Question: which of 16 crystals of space group Pmc2_1 has a minimum direct gap of 0.891 eV, within 0.100 eV? The minimum direct gap is calculated with PBE in GPAW, one candidate at a time. The crystal structures come from an earlier relaxation with PBEsol.

The table lists the mean atomic mass of all candidates, known beforehand.

| candidate | mean atomic mass (u) |
|---|---|
| AlInP2 | 50.94 |
| Pb2TeSe | 155.24 |
| SiGeSn2N4 | 49.27 |
| Na2SrCdSb2 | 81.59 |
| Al2AsP | 39.96 |
| ZnCdSnO4 | 51.50 |
| ScGaN2 | 35.67 |
| K2SrCdSb2 | 86.96 |
| TaSbO5 | 54.67 |
| GaAlN2 | 31.18 |
| HfTiO4 | 48.39 |
| AlBN2 | 16.45 |
| TaNbO5 | 50.55 |
| GaAlAs2 | 61.64 |
| TaVO5 | 44.56 |
| GaInN2 | 53.14 |

For crystals of space group Pmc2_1, earlier results indicate that the minimum direct gap is mostly smaller where the mean atomic mass is higher. The search uses this to decide which candidate to try.

Starting with GaInN2 gives a minimum direct gap of 0.573 eV.

Below the target. A lower mean atomic mass is needed, so TaVO5 comes next, with 44.56 u. Its result is 1.904 eV.

A straight line through the last two points meets the target near a mean atomic mass of 51.09 u. Among those left, AlInP2 is nearest with 50.94 u. Its result is 1.685 eV.

Above the target. A higher mean atomic mass is needed, so ZnCdSnO4 comes next, with 51.50 u. Its result is 0.842 eV.

This crystal meets the target. Done.